Dependence of the density of ZrHf2NbO8 (Pmm2) on biaxial strain in the (001) plane

The biaxial strain in the (001) plane at which the density of ZrHf2NbO8 (Pmm2) reaches 8.28 g/cm³, within 0.02 g/cm³, is sought by calculations with SevenNet-l3i5 in SevenNet. The available settings are limited to -1.5, -0.75, 0, +0.75 and +1.5 %.

The first run, at 0 %, gives 8.11 g/cm³. Because stretching a crystal usually lowers its density, and the value so far is too low, the search was moved to −0.75 %. A value of 8.20 g/cm³ was found. A straight line through the last two runs reaches the target at about −1.42 %. The nearest available setting, −1.5 %, gives 8.29 g/cm³. With this, 8.28 g/cm³ is reached within the tolerance, and no further setting is tried.